For CaSe (zinc blende), which pressure gives a volume per atom of 21.28 Å³, within 0.90 Å³? I find out by running r2SCAN calculations in the unnamed plane-wave code. Keep in mind that the calculations cover just -2, -1, 0, 3, 7, 15, 30, 50, 75 and 100 GPa. Values in between were not computed.

Starting at 0 GPa, I obtain 35.27 Å³. The current result is too high. I use the fact that pressure lowers the volume per atom to choose the side, and run 30 GPa. The result is 23.75 Å³. That step was in the right direction, though too small. At 50 GPa, further along, I get 20.94 Å³. This is within the tolerance of the target, so I stop here after three runs.